The question is which pressure brings the lattice parameter a of CuPd (CsCl type) to 2.899 Å within 0.003 Å. I calculate this with LDA in SIESTA 5.4.2. The available settings are 0, 4, 8, 12 and 16 GPa, and I have no runs between them.

At 8 GPa, the first result is 2.893 Å.

The value so far is too low. Since pressure usually shortens the lattice parameters, I moved to 0 GPa, which gave 2.928 Å.

The runs at 0 GPa and 8 GPa lie on either side of the target, so I go to 4 GPa between them and obtain 2.910 Å.

Between 4 GPa and 8 GPa there is no further setting to try, and the target of 2.899 Å lies between their results. Neither result is within the tolerance, so I report the closer one, 8 GPa, with 2.893 Å. Linear interpolation suggests the target would be reached at about 6.6 GPa.

I collect the runs from this section in the following table, in chronological order.

```
pressure (GPa)  a (Å)
8               2.893
0               2.928
4               2.910
```